At which pressure does the lattice parameter a of NiMo6S8 (R-3) come to 8.93 Å, within 0.02 Å? Calculations with PBEsol in VASP answer this. The available settings are limited to 0, 4, 8 and 12 GPa, and no runs are possible between or beyond them.

A first run at 0 GPa gives 9.25 Å.

The value so far is too high. Since pressure usually shortens the lattice parameters, the next run moves to 8 GPa, which gives 8.94 Å.

This meets the target: at 8 GPa, the value is 8.94 Å. In total, two runs were needed.